The task is to find, among 15 crystals of space group Immm, a crystal whose formation energy is -3.064 eV/atom within 0.100 eV/atom. Each candidate is computed in turn with PBEsol in Quantum ESPRESSO 7.5.

The mean nearest-neighbour distance of each candidate is known from earlier calculations and is listed in the table below.

```
candidate  mean nearest-neighbour distance (Å)
Ir3RuO8                                   1.95
ZrHfSi2O8                                 1.85
SrS2                                      2.42
PtGe2Te3                                  2.80
Ta2VC3                                    2.15
MgSn2S3                                   2.70
Ni2Pd                                     2.51
TaNb2N3                                   2.17
ZrTi2N3                                   2.12
Ta3V2C5                                   2.15
Ba3Al2Si2                                 2.93
NiRu2Si6                                  2.33
BaSr4O5                                   2.54
NiPd2Si6                                  2.38
ZrTaSi2                                   2.63
```

Among crystals of space group Immm, earlier results show that the formation energy is mostly higher where the mean nearest-neighbour distance is larger. This rule guides the search. Starting with TaNb2N3, the calculation gives a formation energy of -1.179 eV/atom. To bring the result down, the search picks a crystal with a smaller mean nearest-neighbour distance: ZrHfSi2O8 (1.85 Å). It gives -2.994 eV/atom. That result matches the target of -3.064 eV/atom, and the search stops after two runs.